**Finding the biaxial strain in the (001) plane that gives GaIn3Te4 (I422) a chosen volume per atom**

We want to find the biaxial strain in the (001) plane at which GaIn3Te4 (I422) has a volume per atom of 29.76 Å³, give or take 0.05 Å³. To get there we run PBEsol calculations in VASP. Keep in mind that runs are possible only at 0, +0.75, +1.5 and +2.25 %, and at no other setting.

First we try 0 %. The result is 29.46 Å³.
Here the physics tells us where to go: stretching a crystal usually gives it more volume. Our value is too low, so we step to +1.5 % and get 30.10 Å³.
Putting a straight line through the last two results puts the target at roughly +0.70 %. The closest setting is +0.75 %, and there we get 29.77 Å³.
This result is close enough to the target of 29.76 Å³, which ends the search.